### Choice of the strain along [0001] under uniaxial stress for a given volume per atom of Al5W (P6_322)

The aim is to find the strain along [0001] under uniaxial stress at which Al5W (P6_322) has a volume per atom of 15.036 Å³, to within 0.010 Å³. Calculations use PET-MAD-S 1.6 in UPET. The choice of setting is limited to -0.8, 0, +0.8 and +1.6 %.

A first calculation at 0 % yields 15.070 Å³. The last result is too high, and stretching a crystal usually gives it more volume. The next setting is −0.8 %. It yields 15.006 Å³. No available setting meets the target. The results for the neighbouring settings −0.8 % and 0 % bracket 15.036 Å³, but both lie outside the tolerance. −0.8 % comes closest, at 15.006 Å³. Between the two, a straight line gives about −0.43 %.